Finding the biaxial strain in the (001) plane that gives Fe13Co3 (P4/mmm) a chosen volume per atom

Our task is to find the biaxial strain in the (001) plane that brings the volume per atom of Fe13Co3 (P4/mmm) to 11.61 Å³, within 0.01 Å³. Each trial is a calculation with SevenNet-0, run in SevenNet. The choice is restricted. Runs are possible at -3, -1.5, 0, +1.5 and +3 %, and not at values in between.

We start at 0 %. The result is 11.68 Å³.

Here the result is too high. Since stretching a crystal usually gives it more volume, we can tell where to look rather than guess. The next run uses -3 %, and it yields 11.62 Å³. This is within the tolerance of the target, so the search ends after two runs.